Among 11 crystals that contain magnesium, we seek one whose mean nearest-neighbour distance is 2.4952 Å within 0.0300 Å, calculating candidates one by one with LDA in VASP. The mean atomic mass of each candidate is already known and listed below.

| candidate | mean atomic mass (u) |
|---|---|
| Mg2TiMnO6 (P4/mmm) | 25 |
| Mg6Te2SeS3 (P31m) | 48 |
| Mg4GeBr4 (P-43m) | 54 |
| MgHg4Te5 (Imm2) | 146 |
| MgHgTe2 (R3m) | 120 |
| MgWPb2O6 (Fm-3m) | 72 |
| MgZn3Se4 (Pm-3m) | 67 |
| MgTi (R-3m) | 36 |
| MgCu2 (cubic Laves) | 50 |
| MgRh2O4 (spinel) | 42 |
| CaMgSi2O6 (C2/c) | 22 |

Among crystals that contain magnesium, a higher mean atomic mass mostly goes with a larger mean nearest-neighbour distance, according to earlier results. The search uses this trend to pick the next candidate. For MgCu2, the first candidate, the result is 2.5626 Å. The next candidate, MgRh2O4, has a lower mean atomic mass of 42 u, chosen because the last result was too high. Its result is 1.9996 Å. The last two results, taken along a straight line, suggest a mean atomic mass of roughly 49 u. Among the candidates left, Mg6Te2SeS3 with 48 u is the closest match and gives 2.4925 Å. This crystal meets the target of 2.4952 Å, so the search ends after three runs.